# Selecting from crystals with the wurtzite structure by band gap

One candidate at a time, the band gap of 10 crystals with the wurtzite structure is calculated with LDA in FLEUR MaX-R8.1 until one lies within 0.090 eV of 4.024 eV. The crystal structures had been relaxed with PBE before these calculations. The table below lists the mean atomic mass, already known, for each candidate.

```
candidate  mean atomic mass (u)
BeTe                         68
ZnS                          49
AlSb                         74
GaAs                         72
SiC                          20
CdSe                         96
GeSn                         96
AlN                          20
ZnO                          41
InAs                         95
```

Earlier results for crystals with the wurtzite structure show that those with a higher mean atomic mass mostly have a smaller band gap, and this guides the choice. For AlSb, the first candidate, the band gap comes out as 0.845 eV. The value lies below the target, so the search turns to a lower mean atomic mass and takes AlN, at 20 u. This gives 4.066 eV. With this result, the crystal sought has been found.